Out of 14 crystals of three elements, which one comes to a density of 3.3 g/cm³, within 0.2 g/cm³? We check the candidates one after another with PBE in GPAW. Each candidate's mean atomic mass is known in advance, as the table shows:

```
candidate  structure  mean atomic mass (u)
CoRuSi2       P4/mmm                 54.04
Na2NiO6          R-3                 22.30
InBN2           P3m1                 38.41
CdGeN2          P3m1                 53.26
TaVS5           I4mm                 56.03
ZrPbSe3         P4mm                107.07
Hg2TeSe         Fmmm                151.94
MnAuSb         I-4m2                124.56
Al4As3P        P-43m                 45.46
Mo2SiGe3        Amm2                 72.98
YAlGe           Cmcm                 62.84
ScNbO4        P2_1/c                 33.64
LaMnCu          Imma                 85.80
AlInO3          R-3c                 37.96
```

Previous results give us a rule of thumb for crystals of three elements. When their mean atomic mass is higher, their density is mostly higher too, and this guides the choice.

1. We start with AlInO3, which comes out at 6.1 g/cm³.
2. The result is above the target, so we turn to a crystal with a lower mean atomic mass, namely Na2NiO6 (22.30 u), which gives 3.4 g/cm³.

With this result, the search is over: this is the crystal we wanted, found after two runs.